The density of 12 crystals that contain magnesium is not yet known. One with 4.046 g/cm³, within 0.090 g/cm³, is wanted. They are calculated one at a time with PBEsol+D3(BJ)+ATM in GPAW.

The candidates and their known mean atomic mass are as follows:

| candidate | structure | mean atomic mass (u) |
|---|---|---|
| MgB2 | P6/mmm | 15 |
| MgS | wurtzite | 28 |
| Mg5Ge | F-43m | 32 |
| MgAl2Ge2 | P-3m1 | 45 |
| MgO2 | R-3m | 19 |
| MgCdS2 | P4/mmm | 50 |
| MgBr2 | CdI2 type | 61 |
| MgS | rock salt | 28 |
| MgSi | P4/mmm | 26 |
| MgSe | rock salt | 52 |
| MgS | zinc blende | 28 |
| MgS3 | Pmm2 | 30 |

For crystals that contain magnesium, earlier results link mean atomic mass and density. A higher mean atomic mass usually comes with a higher density. The next candidate is chosen on this basis.

First comes MgS (wurtzite), with a density of 2.124 g/cm³.

The result is below the target, so a crystal with a higher mean atomic mass comes next. This is MgBr2, with 61 u. Its result is 4.065 g/cm³.

This is the crystal sought. The search took two runs.